The search is for a crystal among 10 films with (001) faces whose electron affinity is 4.893 eV within 0.100 eV. Calculations with r2SCAN in VASP 6.6.1 are done for one candidate at a time. Earlier calculations provide band gap for all candidates, as summarised below.

| candidate | crystal structure | film | band gap (eV) |
|---|---|---|---|
| GeO2(001) | P4_12_12 | 10.8 Å | 2.747 |
| CdO(001) | rock salt | 18.8 Å | 0.149 |
| CsGaS2(001) | C2/c | 8.3 Å | 3.166 |
| In2AsP(001) | P2_13 | 3.7 Å | 2.046 |
| ZrHfO4(001) | P-42_1m | 12.9 Å | 4.092 |
| BaCuO2(001) | Cmcm | 4.0 Å | 0.622 |
| InCl(001) | Cmcm | 9.0 Å | 2.164 |
| GeSn(001) | Pmma | 6.2 Å, H-capped | 0.903 |
| CsCl(001) | rock salt | 10.6 Å | 5.371 |
| BaO2(001) | I4/mmm | 6.8 Å | 3.000 |

Among films with (001) faces, electron affinity mostly falls as band gap rises according to earlier results. This trend was used to pick the next candidate.

The search begins with CsCl(001). Its electron affinity comes out as 0.712 eV. As the result is below the target, GeSn(001) was chosen next for its smaller band gap (0.903 eV). This gives 4.176 eV. This is too low, so a crystal with a smaller band gap is taken next: CdO(001), with a band gap of 0.149 eV. It gives 4.853 eV. This crystal meets the tolerance and is the one that was looked for.